The question addressed here is which of 10 crystals that contain zinc reaches a band gap of 3.35 eV, allowing a deviation of 0.10 eV. Candidates were calculated singly with HSE06@PBE in GPAW 26.7.0. Before these calculations, all structures were relaxed with PBE.

The table below lists the mean atomic mass of each candidate, which is already known.

```
candidate	mean atomic mass (u)
ZnAl2S4 (spinel)	35.4
ZnHgSeS (P3m1)	94.3
HfZnO3 (C2/m)	58.4
MgZn3Se2S2 (P3m1)	55.3
Zn2CdTe2Se (P3m1)	96.2
Na2ZnSe2 (P2_1/c)	53.9
MgZn3S4 (Pmm2)	43.6
Zn4Hg4SeS7 (P3m1)	85.5
MgZn2O3 (Ama2)	33.8
Zn2Ga3InO8 (Cm)	41.6
```

Earlier results for crystals that contain zinc show that those with a higher mean atomic mass mostly have a smaller band gap. This tendency guides the choice of the next candidate.

A first calculation on Zn4Hg4SeS7 yields 1.01 eV. To raise the result, a candidate with a lower mean atomic mass is needed. MgZn3S4, at 43.6 u, gives 3.38 eV. This is the crystal that was looked for, and the search concludes after two runs.